Our candidates are 13 films with (010) faces. The goal is an electron affinity of 3.90 eV, within 0.10 eV. Each calculation uses r2SCAN in VASP and covers one crystal.

The table below lists the band gap for every candidate, taken from earlier calculations.

```
candidate          crystal structure    film  band gap (eV)
Sc4InN5(010)                    Immm   4.5 Å           1.45
LaLuY2O6(010)                     Cm   3.6 Å           3.15
AlGa3P2N2(010)                    Cm   8.8 Å           1.72
Al3Sb2As(010)                   Imm2   6.4 Å           0.44
In3SbAsP(010)                   Imm2   8.9 Å           0.91
Zn3SeS2(010)                    Imm2   5.8 Å           2.50
ZnPbO2(010)                   P2_1/m   5.5 Å           2.88
ZnCdHgTe3(010)                  Imm2   4.5 Å           1.83
LiBO2(010)                    P2_1/c   8.7 Å           5.98
Al2GaBi3(010)                   Imm2  20.2 Å           0.24
Na3In2CoO6(010)                 C2/m   9.4 Å           1.13
LiCoF4(010)                   P2_1/c   9.6 Å           0.83
Cd2Hg3Te3Se2(010)                 Cm   9.2 Å           1.17
```

Earlier results give us a rule of thumb for films with (010) faces. When the band gap is larger, the electron affinity is mostly smaller. This guides which candidate we try.

First candidate: Zn3SeS2(010). Its electron affinity is 3.43 eV. We are below the target. So we look for a smaller band gap. ZnCdHgTe3(010), at 1.83 eV, gives 3.57 eV. The linear estimate from the last two results is a band gap of about 0.25 eV. Al2GaBi3(010), at 0.24 eV, is the nearest one left. Its result is 4.13 eV. A linear estimate through the last two points gives a band gap of about 0.89 eV. Among the remaining crystals, In3SbAsP(010) is nearest (0.91 eV). We get 4.00 eV. This is the crystal we were looking for.